**Crystals that contain oxygen with a given effective electron mass**

Which of 8 crystals that contain oxygen has an effective electron mass of 0.323 mₑ, within 0.030 mₑ? The effective electron mass is calculated for one candidate at a time with rev-vdW-DF2 in VASP. All structures are those obtained by prior relaxation with PBE. From earlier calculations, the candidates have the following minimum direct gaps.

<table>
<tr><th>candidate</th><th>minimum direct gap (eV)</th></tr>
<tr><td>K2GeO3 (C2/c)</td><td>2.5</td></tr>
<tr><td>Ba3Nb2ZnO9 (P-3m1)</td><td>3.1</td></tr>
<tr><td>BaZrAl2O6 (R32)</td><td>3.1</td></tr>
<tr><td>TiSnPb2O6 (P4mm)</td><td>2.1</td></tr>
<tr><td>NaLaZr2O6 (I-42m)</td><td>3.7</td></tr>
<tr><td>ZrTiO4 (P4/nbm)</td><td>2.9</td></tr>
<tr><td>K2CO3 (C2/c)</td><td>3.6</td></tr>
<tr><td>NaLaSn2O6 (I-42m)</td><td>1.7</td></tr>
</table>

Candidates are selected according to a trend among crystals that contain oxygen: earlier results show that a larger minimum direct gap mostly goes with a larger effective electron mass.

1. For NaLaZr2O6, the first candidate, the effective electron mass comes out as 1.294 mₑ.
2. Too high, so the search turns to a smaller minimum direct gap, choosing ZrTiO4 (2.9 eV), which gives 3.107 mₑ.
3. Contrary to the rule of thumb, ZrTiO4 departs further from the target, showing that minimum direct gap does not decide alone. To lower the result, NaLaSn2O6, with a smaller minimum direct gap of 1.7 eV, is calculated next: 0.303 mₑ.

This crystal is therefore the one sought, and the search ends.